# Selecting a crystal by effective electron mass from crystals of space group P4/m

I searched 14 crystals of space group P4/m for an effective electron mass of 0.140 mₑ within 0.020 mₑ. The effective electron mass of each candidate was computed individually with PBEsol in VASP. For each candidate, the minimum direct gap was already available from earlier calculations. These values are as follows.

```
candidate	minimum direct gap (eV)
Cs2SnPbI6	0.7
Sr2ZrHfO6	3.6
Sr2HfTiO6	2.6
Cs2SnPbBr6	1.0
Sr2HfPbO6	1.8
MoTe3O12	0.8
HfCd2SnO6	1.3
Cs2GeSnCl6	0.5
Li2WGeO6	2.3
HfGe2SnO6	1.8
TaNbAg2O6	1.1
Li2WSnO6	2.5
Sr2TiSnO6	3.2
Cs2SnPbCl6	1.3
```

Earlier results show a tendency among crystals of space group P4/m: a larger minimum direct gap mostly goes with a larger effective electron mass. This served as a guide for the choice. I began with Li2WGeO6, which gave 0.387 mₑ. With the result too high, a smaller minimum direct gap was called for, and Cs2SnPbBr6 (1.0 eV) came next, giving 0.172 mₑ. From the last two results, a linear estimate pointed to a minimum direct gap of about 0.8 eV. Among the remaining candidates, MoTe3O12 was closest, with 0.8 eV, and its result was 0.693 mₑ. Contrary to the rule, MoTe3O12 took the value further from the target, which shows that the minimum direct gap alone does not decide. With the result too high, a smaller minimum direct gap was called for, and Cs2GeSnCl6 (0.5 eV) came next, giving 0.140 mₑ. This crystal is the one that was sought, and the search ended after four runs.